Here 10 crystals that contain molybdenum are searched for a minimum direct gap of 1.35 eV, within 0.03 eV, with one candidate at a time calculated by revTPSS in VASP 6.6.1. All structures had first been relaxed with rev-vdW-DF2.

Each candidate's mean atomic mass is known beforehand and appears in the table below.

| candidate | mean atomic mass (u) |
|---|---|
| WMoO6 (Amm2) | 47 |
| MoTeSe (P-6m2) | 101 |
| WMoSe4 (P-6m2) | 99 |
| MoTeSe (P-3m1) | 101 |
| WMoS4 (P-6m2) | 68 |
| WMoTe4 (P-6m2) | 132 |
| MoSe2 (P6_3/mmc) | 85 |
| Mo2Te3Se (P3m1) | 109 |
| CrMoO6 (P2_1/m) | 30 |
| WMoTe3S (P3m1) | 116 |

Since earlier results for crystals that contain molybdenum show a higher mean atomic mass mostly going with a smaller minimum direct gap, the candidates are chosen accordingly.

1. The search starts with WMoS4, which gives 1.51 eV.
2. Too high a result calls for a higher mean atomic mass, and MoSe2, with 85 u, gives 1.42 eV.
3. A straight line through the last two results puts the target at a mean atomic mass of about 98 u. Of those left, WMoSe4 comes nearest (99 u), and it gives 1.29 eV.

No crystal was found. According to the guiding rule and the values computed so far, the wanted structure should have a mean atomic mass between 85 u and 99 u, but no untried candidate has a value in that range. The closest result was the 1.29 eV obtained for WMoSe4.